The aim is to find the pressure at which the mean nearest-neighbour distance of CaY2CrO6 (R-3) reaches 2.0121 Å, to within 0.0020 Å. The mean nearest-neighbour distance is calculated with PBEsol in SIESTA. Calculations are available only at the following settings: 0, 4, 8 and 12 GPa.

Starting at 12 GPa, the result is 1.9671 Å. The next run uses 8 GPa and gives 1.9801 Å. This choice follows from the value so far being too low, since pressure usually brings the atoms closer together. A linear estimate based on the last two runs gives about −1.8 GPa. Taking the nearest available setting, 0 GPa, the result is 2.0123 Å. As this falls within the tolerance, the search is complete.